Here 13 crystals that contain nickel are searched for a mean nearest-neighbour distance of 2.5505 Å, within 0.0070 Å, with one candidate at a time calculated by PET-OMat-S in UPET.

Listed below is the mean atomic mass of every candidate, which is known in advance.

\begin{tabular}{lr}
\hline
candidate & mean atomic mass (u) \\
\hline
Ni4CuAgSn2 (Pm) & 80 \\
Al2NiRh (P4/mmm) & 54 \\
GaNi3Hg2 (P4/mmm) & 108 \\
FeNi2 (P-6m2) & 58 \\
MnFeNi9Pd (Amm2) & 62 \\
TbNi4Si (Cmmm) & 70 \\
NiRu (C2/m) & 80 \\
TiNi3Ir3W (Pmm2) & 123 \\
Co2Ni8PdPt (Pm) & 74 \\
Co2NiCu2Ru3 (C222) & 76 \\
Co3Ni2Cu3 (Pmm2) & 61 \\
MnInNiAu (P4\_2/mmc) & 106 \\
Al2GaInNi4 (Pmmm) & 59 \\
\hline
\end{tabular}

Among crystals that contain nickel, a higher mean atomic mass has mostly gone with a larger mean nearest-neighbour distance in earlier results, and this guides the search. The first candidate is Co3Ni2Cu3, and its mean nearest-neighbour distance comes out as 2.4792 Å. Too low a result calls for a higher mean atomic mass, and Co2NiCu2Ru3, with 76 u, gives 2.5550 Å. The crystal thus meets the target within the tolerance, and the search ended.